To find the pressure that gives Rh (fcc) a density of 12.734 g/cm³ (within 0.030 g/cm³), I ran the unnamed code with r2SCAN at several settings. The calculations can only be done at 0, 4, 8 and 12 GPa, so those are the values to pick from.

I started at 0 GPa. That gave 12.460 g/cm³. So far the value is too low. Since pressure raises the density, the next setting should be 8 GPa. It gives 12.794 g/cm³. The target lies between the results at 0 GPa and 8 GPa. So I tried 4 GPa, which lies between them. It gave 12.631 g/cm³. The search ends without a match. The target of 12.734 g/cm³ lies between the results for 4 GPa and 8 GPa, which are neighbouring settings. Both miss the tolerance. 8 GPa comes closest, with 12.794 g/cm³. A line between the two points gives about 6.5 GPa.